# Picking out one of the crystals that contain gallium by its formation energy

Suppose we want a crystal with a formation energy of -2.38 eV/atom, give or take 0.10 eV/atom, among 15 crystals that contain gallium. We calculate the formation energy of the candidates one by one with HSE06, using VASP. The table below lists the mean nearest-neighbour distance for each candidate, taken from earlier calculations.

```
candidate                  mean nearest-neighbour distance (Å)
AlGa3In6P10 (C2)                                        2.4639
GaAg2BiS4 (I-42m)                                       2.4145
AgGaS2 (I-42d)                                          2.3585
Ga2Au2TeS3 (C2)                                         2.3658
GaInAg2O4 (P2/c)                                        2.0534
LaYGa2O6 (R32)                                          2.0367
Ga2In3P5 (I-4m2)                                        2.4661
AlGaAg2Te4 (Pc)                                         2.6752
GaSiO3 (P-31m)                                          1.8005
Na2AlGaTe4 (Pc)                                         2.7408
Al3Ga2InP6 (P3m1)                                       2.3821
Ga3InP4 (P-43m)                                         2.3972
LaGaO3 (cubic perovskite)                               2.0971
AlGa3Ag4Se8 (C2)                                        2.4759
Li2AlGaSe4 (I-4)                                        2.4359
```

For crystals that contain gallium, earlier results show that the mean nearest-neighbour distance and the formation energy mostly rise together, so that a larger mean nearest-neighbour distance goes with a higher formation energy. We used this trend to pick the next candidate.

The first candidate is GaInAg2O4, and its formation energy comes out as -1.20 eV/atom.

That is too high. The next candidate should have a smaller mean nearest-neighbour distance, so we choose GaSiO3, with 1.8005 Å, and obtain -2.41 eV/atom.

With this result the crystal meets the requirement, and the search stops.